# Finding a target minimum direct gap among crystals that contain aluminium

Among 14 crystals that contain aluminium, a minimum direct gap of 1.315 eV (tolerance 0.100 eV) is sought. Each candidate is calculated in turn with PBEsol using GPAW 26.7.0. The crystal structures had been relaxed beforehand with r2SCAN.

For all candidates, the mean atomic mass is known beforehand:

| candidate | mean atomic mass (u) |
|---|---|
| CaHfAl2O6 (R32) | 36.9 |
| Al2SiO5 (Cmcm) | 20.3 |
| AlN (wurtzite) | 20.5 |
| SrTiAl2O6 (P4/mmm) | 28.5 |
| LuNb2AlO8 (Cm) | 43.0 |
| Al2Ga3Sb5 (C2) | 87.2 |
| CaZrAl2O6 (R32) | 28.1 |
| Al3SbAsP (Imm2) | 51.4 |
| Al2GaInP4 (P3m1) | 45.3 |
| AlGa2Sb2P (P3m1) | 73.5 |
| AlSiP3 (Pnma) | 29.6 |
| AlIn3P4 (Cm) | 61.9 |
| LaTiAlPbO6 (F-43m) | 51.7 |
| Al4As3P (Amm2) | 45.5 |

For crystals that contain aluminium, previous results link a higher mean atomic mass to a smaller minimum direct gap in most cases, which informs the next choice.

First calculated: Al3SbAsP, at 1.128 eV. To bring the value up, Al4As3P is taken next, with a lower mean atomic mass of 45.5 u. It gives 1.325 eV. This is the crystal sought, and the search ends.